The share of Li replaced by Na is to be found at which LiC (Immm) has a lattice parameter b of 4.7854 Å, within 0.0300 Å. Calculations are done with PBEsol in the unnamed code. Only the settings 0, 33.3, 50, 83.3 and 100 % can be used for runs.

A first run at 83.3 % gives 5.3136 Å. Too high. Since one run does not show which way to go, 50 % is tried next and gives 5.0815 Å. A straight line through the two latest results meets the target at about 8 %. The setting 0 % is taken as nearest and gives 4.8050 Å. This result lies within the tolerance, so no further runs are needed. Total: three runs.